Searching crystals of space group Imm2 for a target volume per atom

This search looks for a volume per atom of 28.75 Å³, within 0.60 Å³, among 11 crystals of space group Imm2, calculating one candidate at a time with PBEsol+D3 in SIESTA 5.4.2.

The candidates and their known mean atomic masses:

| candidate | mean atomic mass (u) |
|---|---|
| GaIn2As3 | 87 |
| Ga3AsP2 | 58 |
| MgZn2O3 | 34 |
| NaNO2 | 17 |
| Al3AsP2 | 36 |
| Mg4CdSe4S | 56 |
| LiNO2 | 13 |
| Ga3SbAs2 | 80 |
| KNO2 | 21 |
| In3AsP2 | 80 |
| In3SbAsP | 95 |

Earlier results for crystals of space group Imm2 show that a higher mean atomic mass mostly goes with a larger volume per atom. This guides the choice.

First calculated is In3AsP2: 26.30 Å³.

Below the target. Next is In3SbAsP, whose mean atomic mass is higher at 95 u, giving 29.07 Å³.

The search ends here. This crystal meets the target of 28.75 Å³.